## Tuning the minimum optical phonon frequency of ZrNCl (single layer) by biaxial strain in its plane

To establish the biaxial strain in its plane at which the minimum optical phonon frequency of ZrNCl (single layer) equaled 71.02 cm⁻¹ to within 0.70 cm⁻¹, a series of PBEsol calculations was run in VASP 6.6.1. Only the settings -2.4, -1.2, 0, +1.2 and +2.4 % were available for the calculations.

The search began at 0 %, which gave 68.89 cm⁻¹.
The value so far was too low, so a second calculation was performed at +2.4 % to determine the direction. This gave 73.11 cm⁻¹.
A linear estimate from the last two runs placed the target near +1.2 %. The run at +1.2 %, the closest available setting, yielded 72.19 cm⁻¹.
No setting satisfied the tolerance. The target of 71.02 cm⁻¹ fell between the results for 0 % and +1.2 %, which are neighbours among the available settings. +1.2 % gave the nearest value, 72.19 cm⁻¹. A straight-line interpolation between the two results reached the target at about +0.8 %.

All runs described above are listed below in the order in which they were carried out.

```
strain (%)	min. optical phonon at Γ (cm⁻¹)
0	68.89
2.4	73.11
1.2	72.19
```